### Screening crystals of space group P3m1 for a target Fermi velocity

This section searches 11 crystals of space group P3m1 for one with a Fermi velocity of 2.57 ×10⁵ m/s, within 0.20 ×10⁵ m/s, calculating one candidate at a time with PBE in Quantum ESPRESSO 7.5. The crystal structures were relaxed with PBEsol before these calculations. The mean atomic mass, already known, is listed for each candidate below.

\begin{tabular}{lr}
\hline
candidate & mean atomic mass (u) \\
\hline
Co2NiIr & 92 \\
Mn2SeS & 55 \\
AlCo & 43 \\
GaAuTeSe & 118 \\
NiTeSe & 88 \\
FeCo2Ni & 58 \\
SiPbAs2 & 96 \\
TaNbP2 & 84 \\
CoNiPd & 75 \\
MnWAsP & 86 \\
ZrHfCN & 74 \\
\hline
\end{tabular}

For crystals of space group P3m1, earlier results point to a trend: a higher mean atomic mass mostly comes with a higher Fermi velocity. The choice of candidates follows it.

For GaAuTeSe, the first candidate, the result is 2.92 ×10⁵ m/s. This is too high, so a crystal with a lower mean atomic mass comes next: SiPbAs2, whose mean atomic mass is 96 u. It gives 6.71 ×10⁵ m/s. Against the rule of thumb, SiPbAs2 moved the result away from the target. Clearly the mean atomic mass is not the only factor, and the search goes on. With the value above the target, AlCo is tried next for its lower mean atomic mass of 43 u. The result is 2.45 ×10⁵ m/s. The target of 2.57 ×10⁵ m/s is met within the tolerance by this crystal, and no further candidates are needed.